## Zr3Ta5C8 (R-3m): setting the volume per atom by strain along [0001] under uniaxial stress

At what strain along [0001] under uniaxial stress does the volume per atom of Zr3Ta5C8 (R-3m) reach 11.60 Å³, within 0.01 Å³? Calculations with PBEsol in VASP answer this. For this search, the available settings are -0.8, 0, +0.8 and +1.6 %. Values in between cannot be calculated.

At 0 %, the first run gives 11.56 Å³.
Our value is too low. Because stretching a crystal usually gives it more volume, the search moves toward +1.6 %. That run gives 11.65 Å³.
A straight line through the last two runs reaches the target near +0.71 %. The closest available setting is +0.8 %. It gives 11.60 Å³.
That is close enough to 11.60 Å³. The search stops after three runs.

Here are the runs, in the order in which they were carried out.

| strain (%) | volume per atom (Å³) |
|---|---|
| 0 | 11.56 |
| 1.6 | 11.65 |
| 0.8 | 11.60 |